The biaxial strain in the (001) plane is sought at which Ni5Ir3Si6Ge2 (Pm) has a volume per atom of 13.372 Å³, to within 0.020 Å³. The volume per atom is calculated with PBE using VASP 6.6.1. Calculations are available only at the following settings: -2, -1, 0, +1 and +2 %.

The search starts at 0 %, with a result of 13.609 Å³. It is known that stretching a crystal usually gives it more volume. As the value was too high, the search moved to −2 %, and the result was 13.361 Å³.

This lies within the tolerance of the target value, and the search ends here. Between the runs, the interpolated setting for exactly 13.372 Å³ is about −1.91 %.